At which pressure does the mean nearest-neighbour distance of AlCo (CsCl type) reach 2.4383 Å, within 0.0040 Å? This was determined with revPBE calculations in SIESTA. Only the settings 0, 5, 10, 15 and 20 GPa were accessible in the calculations.

Starting at 15 GPa, the calculation yields 2.4217 Å. The value obtained so far is too low. Since pressure usually brings the atoms closer together, the next run uses 10 GPa, which gives 2.4402 Å. That is close enough to 2.4383 Å, and the search concludes after two runs.